### Determination of the biaxial strain in the (0001) plane yielding a specified density for Li3LaBi2 (P-3m1)

Calculations with PBE+D3(BJ) in SIESTA were used to find the biaxial strain in the (0001) plane at which Li3LaBi2 (P-3m1) attains a density of 6.74 g/cm³, within 0.02 g/cm³. The settings available for the runs are limited to -2, -1, 0, +1 and +2 %.

The first run, at -1 %, gave 6.94 g/cm³. The result up to this point was too high. This, together with the fact that stretching a crystal usually lowers its density, led to +1 % being calculated next, and 6.74 g/cm³ was obtained. This result is within the tolerance, so the search was concluded.